Target: a volume per atom of 13.26 Å³ for CdO (rock salt), within 0.06 Å³. Setting to vary: pressure. Each value is calculated with PBE in SIESTA. The available settings are 0, 4, 8 and 16 GPa. No other values can be run.

The first run is at 16 GPa. It gives 12.34 Å³.

So far the value is too low. Physics helps here: pressure lowers the volume per atom. The next run therefore uses 8 GPa and gives 12.90 Å³.

Draw a straight line through the last two points. It hits the target near 2.9 GPa. The next run is at 4 GPa and gives 13.24 Å³.

The tolerance is met, and no further run is needed.